# Reaching a target minimum direct gap in Sc3InN4 (C2/m) by varying the strain along [001] under uniaxial stress

Which strain along [001] under uniaxial stress gives Sc3InN4 (C2/m) a minimum direct gap of 1.332 eV, within 0.004 eV? We find out by calculation with r2SCAN in the unnamed plane-wave code. The geometries come from an earlier relaxation with PBE. Runs are available only at -1.5, -0.75, 0, +0.75 and +1.5 %.

First run: at −0.75 %, the result is 1.374 eV. We are above the target. To learn the direction, a second run is needed. At −1.5 % it gives 1.392 eV. Draw a straight line through the last two results. It meets the target near +1.00 %. We run the nearest setting, +0.75 %, and get 1.333 eV. This meets the target within the tolerance. The search took three runs.

All runs so far are collected below in the order in which they were carried out.

| strain (%) | minimum direct gap (eV) |
|---|---|
| −0.75 | 1.374 |
| −1.5 | 1.392 |
| 0.75 | 1.333 |